Locating the strain along [010] under uniaxial stress at which Cu3Sn (Pmmn) attains a prescribed density

We ask what strain along [010] under uniaxial stress brings the density of Cu3Sn (Pmmn) to 9.35 g/cm³, allowing a deviation of 0.01 g/cm³. The answer is sought through calculations with PET-OMAD-S in UPET. It should be kept in mind that the available settings are restricted to -2.4, -1.2, 0, +1.2 and +2.4 %, and no calculation can be performed between or beyond them.

We begin at 0 %, where the calculation gives 9.31 g/cm³. It is known that stretching a crystal usually lowers its density. With the current value too low, this fixes the side on which the search must continue, and the run with −2.4 % returned 9.38 g/cm³. Drawing a straight line through the last two points, one expects the target near −1.4 %. The run at −1.2 %, the nearest setting to this, yields 9.35 g/cm³. The value is within the tolerance, so the search stops at this point.